Searching crystals that contain niobium for a target formation energy

We search 13 crystals that contain niobium for a formation energy of −2.60 eV/atom, allowing 0.10 eV/atom. One candidate at a time is calculated with WC in GPAW.

The table below lists the mean atomic mass of every candidate, known beforehand.

```
candidate              mean atomic mass (u)
NbVN2 (Pmm2)                          42.97
NbRhPb (half-Heusler)                134.34
Ti2NbC3 (P-3m1)                       37.45
TaNbW2 (Pmmm)                        160.38
NbCo2Ru (P4/mmm)                      77.96
NbPt (CsCl type)                     143.99
HfTi4NbC6 (P3m1)                      44.58
NbCu (CsCl type)                      78.23
NaNbO3 (P4mm)                         32.78
Ta2NbCN2 (P-6m2)                      82.47
NaNbO3 (R3c)                          32.78
TiNb (CsCl type)                      70.39
NbCo2Pt (P4/mmm)                     101.46
```

Guide for the search: in earlier results for crystals that contain niobium, a higher mean atomic mass mostly came with a higher formation energy.

1. We start with NbPt and obtain −0.28 eV/atom.
2. Too high, so we move to a lower mean atomic mass. For NaNbO3 (R3c), with 32.78 u, the result is −2.59 eV/atom.

That meets the tolerance. The search ends here after two runs.